Which of 11 films with (11-20) faces has an electron affinity of 4.621 eV, within 0.080 eV? The electron affinity is calculated with LDA in GPAW 26.7.0, one candidate at a time. Before these calculations, all structures had been relaxed with r2SCAN. Earlier calculations provide the band gap for all candidates, as shown here.

| candidate | crystal structure | film | band gap (eV) |
|---|---|---|---|
| Si3Ge4C(11-20) | P3m1 | 3.7 Å | 0.719 |
| AlIn2Sb3(11-20) | P3m1 | 6.8 Å | 0.267 |
| AlGeP(11-20) | P3m1 | 9.8 Å | 0.378 |
| Ga3AlAs4(11-20) | P3m1 | 6.0 Å | 0.894 |
| KClO3(11-20) | R3m | 17.1 Å | 5.213 |
| CuSiAsS(11-20) | R3m | 9.4 Å | 0.313 |
| MgPbTeSe(11-20) | R3m | 6.4 Å | 0.690 |
| MgO(11-20) | wurtzite | 16.5 Å | 3.104 |
| GaAlAs2(11-20) | P3m1 | 4.0 Å | 1.880 |
| AlGaAsP(11-20) | P3m1 | 9.8 Å | 1.374 |
| Ba2TlPCl2(11-20) | P-6m2 | 8.9 Å | 0.413 |

Among films with (11-20) faces, a larger band gap has mostly gone with a smaller electron affinity in earlier results. The choice of the next candidate relies on this, within films with (11-20) faces only. A first calculation for Ba2TlPCl2(11-20) yields 2.732 eV. Too low: the search moves to a smaller band gap, choosing AlIn2Sb3(11-20) (0.267 eV). The result is 4.567 eV. This matches the target of 4.621 eV within the tolerance, so the crystal is the one looked for.